Goal: find the pressure at which the mean nearest-neighbour distance of Mo4Se7S (Cm) reaches 2.4844 Å, within 0.0007 Å. We run r2SCAN+rVV10 calculations in VASP. The setup allows runs at 0, 1, 2, 3 and 4 GPa and at no other settings.

The run at 0 GPa gives 2.4979 Å. So far the value is too high, and pressure usually brings the atoms closer together. This points to 1 GPa as the next setting. It gives 2.4939 Å. The linear estimate from the last two runs points to 3.4 GPa. We run at 3 GPa, the closest setting we have, and get 2.4865 Å. From the last two runs a straight line gives roughly 3.6 GPa. We take 4 GPa as the nearest setting. Result: 2.4830 Å. Between the neighbouring settings 3 GPa and 4 GPa, the result passes 2.4844 Å, but neither run lands within the tolerance. The closest setting is 4 GPa with 2.4830 Å. A linear estimate places the target at roughly 3.6 GPa.

Below, every run from this note appears in the order of execution.

| pressure (GPa) | mean nearest-neighbour distance (Å) |
|---|---|
| 0 | 2.4979 |
| 1 | 2.4939 |
| 3 | 2.4865 |
| 4 | 2.4830 |